Question: at which biaxial strain in the (0001) plane does the minimum direct gap of ScInO3 (R32) reach 2.72 eV, within 0.04 eV? I answer it with PBE calculations in SIESTA. The settings available to me are 0, +1, +2 and +3 %, and no others.

Starting point: +3 %, giving 2.22 eV. The first run already sat at an end of the available settings and gave a value that is too low. Only one direction is left to try. I took +1 %, which gives 2.61 eV. Drawing a straight line through the last two results, I expect the target near +0.4 %. I run the closest setting, 0 %, and get 2.81 eV. Search finished with no setting inside the tolerance. 0 % and +1 % sit next to each other and their results enclose 2.72 eV. The better of the two is 0 %, giving 2.81 eV. A straight line through both results crosses 2.72 eV at about +0.4 %.